## Selection of crystals of four elements by transverse speed of sound

The search looked for a transverse speed of sound of 3.703 km/s, within 0.070 km/s, among 11 crystals of four elements. Each candidate was calculated in turn in MACE at the MACE-MPA-0 level. The candidates are listed below with their known mean atomic mass.

| candidate | structure | mean atomic mass (u) |
|---|---|---|
| TiVMo2N4 | P3m1 | 43.34 |
| LaScAs2O8 | I-4m2 | 38.48 |
| ZnIn2GeO6 | P-6m2 | 46.36 |
| CoNiIr2Si4 | Pm | 76.80 |
| La2FeBiO6 | P-6m2 | 63.86 |
| TiAlCoRh | P4mm | 59.17 |
| Mg2HfTiO6 | R3 | 37.10 |
| PdPt3Bi3Sb5 | P1 | 160.62 |
| Sr2CaPbO | P4/mmm | 87.70 |
| BaZrSeO2 | P4/mmm | 67.90 |
| YScSi2O7 | C2 | 27.46 |

The search was guided by a trend seen earlier for crystals of four elements: where the mean atomic mass was higher, the transverse speed of sound was mostly lower. For the first candidate, LaScAs2O8, the result was 2.891 km/s. To raise the value, YScSi2O7 was calculated next, its mean atomic mass being 27.46 u and thus lower. The result was 4.181 km/s. Taking a linear estimate through the two latest results, the target corresponded to a mean atomic mass of about 31.54 u. Mg2HfTiO6 came nearest with 37.10 u and gave 3.788 km/s. The search stopped at this point. Its guiding rule, applied to the results obtained so far, pointed to a mean atomic mass between 37.10 u and 38.48 u. No untried candidate had a mean atomic mass in that interval. The nearest value found was 3.788 km/s, for Mg2HfTiO6.